Setting the biaxial strain in the (001) plane so that AlGaCu2O4 (Pnnm) has the required minimum direct gap

The minimum direct gap of AlGaCu2O4 (Pnnm) is to be brought to 1.840 eV, within 0.020 eV, by choosing the biaxial strain in the (001) plane. Each run is a PBEsol calculation in GPAW. Only -4.5, -3, -1.5 and 0 % may be used as settings for the runs.

A first calculation at 0 % yields 1.451 eV. Since the first run was already at an end of the range and came out too low, all remaining settings lie on one side. -1.5 % is next and gives 1.585 eV. A linear estimate from the last two runs puts the target near -4.4 %. We take the closest setting, -4.5 %, and obtain 1.846 eV. This falls within the tolerance, which ends the search.